**Dependence of the volume per atom of Al2SbAs (Pmm2) on share of As replaced by P**

To locate the share of As replaced by P that brings the volume per atom of Al2SbAs (Pmm2) to 26.0 Å³ (tolerance 0.1 Å³), we carried out a series of PBE calculations with SIESTA. Calculations are available only at the following settings: 0, 33.3, 66.7 and 100 %.

The first setting, 33.3 %, gives a value of 26.6 Å³. This lies above the target. A second run at 100 %, needed to determine the direction of change, yields 25.5 Å³.

A linear estimate from the last two results places the target near 70 %. At the closest available setting, 66.7 %, we obtain 26.0 Å³. The tolerance is thus satisfied, and the search terminates after three runs.